### Shear strain between [1-100] and [11-20] needed for a given mean nearest-neighbour distance in Ba3SrNb2O9 (P-3m1)

For Ba3SrNb2O9 (P-3m1), the aim is to locate the shear strain between [1-100] and [11-20] at which the mean nearest-neighbour distance equals 2.187 Å within 0.001 Å. The runs below were done with PBE in SIESTA 5.4.2. For this question the available runs cover 0, +2.25, +4.5 and +6.75 % only.

The search begins at 0 %, where the result is 2.189 Å. Too high at the extreme setting, so the next run moves inward. At +2.25 % the result is 2.183 Å. Between the neighbouring settings 0 % and +2.25 % the result passes the target of 2.187 Å, but neither of them lands within the tolerance. The best available is 0 %, which gives 2.189 Å, and a straight line drawn between the two results meets the target at about +0.8 %.